### Which strain along [110] under uniaxial stress brings GePbC2 (P-4m2) to the wanted transverse strain?

We look for the strain along [110] under uniaxial stress at which the transverse strain of GePbC2 (P-4m2) reaches 0.28 %, within 0.06 %, and answer this with r2SCAN calculations in VASP. We restrict the search to -2, -1, +1 and +2 %, since the setup allows runs at these settings only.

We start at +2 % and get -0.56 %. The result so far is too low. Since a crystal that is stretched in one direction usually shrinks across it, the search moves to +1 %, which gives -0.28 %. Drawing a straight line through the last two results, we expect the target at about -1.0 %. The closest setting we can use is -1 %, which gives 0.30 %. This lies within the tolerance, and the search closes after three runs.

The table below lists all runs described above, in the order in which we made them.

| strain (%) | transverse strain (%) |
|---|---|
| 2 | -0.56 |
| 1 | -0.28 |
| -1 | 0.30 |